The task is to find the biaxial strain in the (0001) plane at which InCuSe2 (R-3m) has a density of 7.068 g/cm³. A deviation of 0.020 g/cm³ is allowed. Each run uses PBEsol in the unnamed code. Only a fixed set of settings is available. These are -1.5, 0, +1.5 and +3 %.

We begin with 0 %. This gives 7.114 g/cm³.

So far the result is too high. Since stretching a crystal usually lowers its density, we move to +3 %. The result is 6.907 g/cm³.

The target lies between the results at 0 % and +3 %. So the next run is at +1.5 %, between the two. It gives 7.008 g/cm³.

The settings 0 % and +1.5 % are neighbours. The target of 7.068 g/cm³ lies between their results. Neither result is within the tolerance. The closer one is 0 %, with 7.114 g/cm³. A straight line between the two results reaches 7.068 g/cm³ at about +0.7 %.